Take FeCo (CsCl type). We change its thickness of a film with (110) faces until the work function is 4.949 eV, within 0.002 eV. The calculations are r2SCAN, done in the unnamed plane-wave code. Before these calculations, the crystal structures had been relaxed. The method for that was PBEsol. The catch is that runs exist for 4, 5.9, 7.9 and 9.9 Å and for nothing in between.

The first run is at 4 Å. It gives 4.745 eV.

At the extreme setting used first, the computed value is too low. The remaining settings lie on a single side, and 7.9 Å is taken next. It gives 4.949 eV.

That is close enough to the target. The search took two runs.